One candidate at a time, calculations with PBE+D3 in SIESTA 5.4.2 determine the electron affinity until one of 9 films that contain silicon gives 5.43 eV within 0.10 eV. The geometries rest on a prior relaxation with PBEsol, a different method from the one used for the values.

Each candidate already has a calculated band gap from earlier work, listed here:

| candidate | crystal structure | film | band gap (eV) |
|---|---|---|---|
| SiGeO4(001) | P-42_1m | 11.2 Å | 0.8 |
| SnSiO4(100) | P-42_1m | 8.9 Å | 1.8 |
| Si2GeN4(010) | P2_1/m | 5.9 Å | 1.6 |
| SiGeSn(100) | Imm2 | 8.3 Å, H-capped | 0.8 |
| MgSiN2(100) | Pna2_1 | 10.6 Å | 2.2 |
| SiC(10-10) | P6_3mc | 5.3 Å, H-capped | 3.2 |
| Mg2SiSnN4(100) | I-4 | 9.4 Å | 0.2 |
| MgSiO3(001) | C2/c | 4.9 Å | 3.4 |
| SiO2(110) | rutile | 11.9 Å | 3.8 |

Among films that contain silicon, a larger band gap mostly goes with a smaller electron affinity, according to earlier results. The search uses this to choose candidates.

The first result, for MgSiN2(100), is 2.33 eV. Since the value lies below the target, the search picks SiGeO4(001), whose band gap of 0.8 eV is smaller. It gives 5.44 eV. The search ends with SiGeO4(001), which gives 5.44 eV and so meets the target of 5.43 eV. It took two runs.